## Picking one of the crystals of three elements by its minimum direct gap

The task is to pick out, from 8 crystals of three elements, a crystal whose minimum direct gap is 3.13 eV within 0.05 eV. Each candidate is calculated in turn with PBE0, using VASP. The relaxation of the structures was done separately, with rVV10, before these calculations.

For every candidate the mean atomic mass is already available, as shown in the following table.

```
candidate          mean atomic mass (u)
GeSnC2 (P-6m2)                    53.84
WMoS4 (P-6m2)                     68.01
GeSiC2 (P-6m2)                    31.18
Sc2Ge2Te5 (P-3m1)                 97.02
WMoTe4 (P-6m2)                   131.70
Cr3WO12 (Pm)                      33.24
WMoSe4 (P-6m2)                    99.28
Sc2Ge2Se5 (P-3m1)                 70.00
```

The choice was guided by earlier results for crystals of three elements, where those with a higher mean atomic mass mostly had a smaller minimum direct gap.

1. First came Sc2Ge2Te5. Its minimum direct gap came out at 1.79 eV.
2. Too low, so the search moved to a lower mean atomic mass. The next candidate, GeSiC2 with 31.18 u, gave 3.11 eV.

That matches the target of 3.13 eV within the tolerance, so this is the crystal I was looking for. It took two runs to find it.